**Which of the crystals of space group R-3m that contain rhodium reaches a target density**

To identify which of 8 crystals of space group R-3m that contain rhodium has a density of 10.5 g/cm³ within 0.2 g/cm³, we calculate the candidates one at a time with PBE in GPAW.

The following table gives the mean atomic mass of each candidate, available before the search.

\begin{tabular}{lr}
\hline
candidate & mean atomic mass (u) \\
\hline
Y4MgScRh2 & 78.84 \\
Li2ScVRh4 & 65.18 \\
Al4NiRhMo2 & 57.68 \\
Li2Ga4PtRh & 73.85 \\
Li2ScNbRh4 & 70.42 \\
RhRu & 101.99 \\
Li2ScTaRh4 & 81.43 \\
NaRhO2 & 39.47 \\
\hline
\end{tabular}

For crystals of space group R-3m that contain rhodium, earlier results link a higher mean atomic mass to a higher density in most cases, which directs the search.

For Li2ScNbRh4, the first candidate, we obtain a density of 7.9 g/cm³.

This is too low, so we turn to a crystal with a higher mean atomic mass: Li2ScTaRh4, with 81.43 u, gives 9.2 g/cm³.

The value falls short of the target, and we choose RhRu, whose mean atomic mass is higher at 101.99 u. It gives 12.1 g/cm³.

Search terminated without result. From the results so far and the search rule, the sought crystal should have a mean atomic mass between 81.43 u and 101.99 u. None of the untried candidates falls in this interval. Closest value obtained: 9.2 g/cm³, for Li2ScTaRh4.